# Finding the biaxial strain in the (001) plane that gives Ni2SiGe (P2_1/m) a target mean nearest-neighbour distance

The goal is the biaxial strain in the (001) plane that brings the mean nearest-neighbour distance of Ni2SiGe (P2_1/m) to 2.3208 Å, within 0.0008 Å. We calculate with SevenNet-0 in SevenNet 0.13.0. Runs exist only at the following settings: -2, -1, 0, +1 and +2 %.

The search begins at 0 %, which gives 2.3278 Å. So far the result is too high. Because stretching a crystal usually moves its atoms apart, the next run uses −1 % and obtains 2.3239 Å. Drawing a straight line through the last two results, we expect the target at about −1.8 %. The run at −2 %, the nearest option, yields 2.3204 Å. The target, 2.3208 Å, is reached within the tolerance, and the search stops.